For WB (Cmcm), the aim is a uniaxial stress of −6.5 GPa, within 0.7 GPa, by adjusting the strain along [001] under uniaxial stress. Each run is calculated with r2SCAN in VASP 6.6.1. No settings other than -1.5, -0.75, +0.75 and +1.5 % were accessible to the calculations.

At +0.75 %, the first run yields 3.3 GPa. The result is too high, and because more stretching needs more tensile stress, the search moves to −0.75 %, where the value is −3.3 GPa.

Drawn through the last two runs, a straight line meets the target at about −1.48 %. The next run is at −1.5 %, the nearest setting, and gives −6.6 GPa. The result meets the target of −6.5 GPa within the tolerance, so the search stops here.

In order of execution, the runs are as follows.

```
strain (%)  uniaxial stress (GPa)
0.75                          3.3
−0.75                        −3.3
−1.5                         −6.6
```